The question is at which biaxial strain in the (0001) plane the minimum direct gap of Sc2GaInO6 (P-3m1) reaches 1.9 eV, within 0.1 eV. Calculations with PBEsol in Quantum ESPRESSO answer it. Runs are available only at -1.6, -0.8, 0, +0.8 and +1.6 %.

Starting at -1.6 %, the calculation gives 2.4 eV. The starting setting was the most extreme one available. Its value exceeded the target. Settings on the far side do not exist, so the search moved the other way. With 0 %, the value is 2.2 eV.

From a straight line through the last two runs, the target lies at about +2.40 %. At +1.6 %, the nearest setting, the result is 1.9 eV. The target of 1.9 eV is reached within the tolerance. The search ends here after three runs.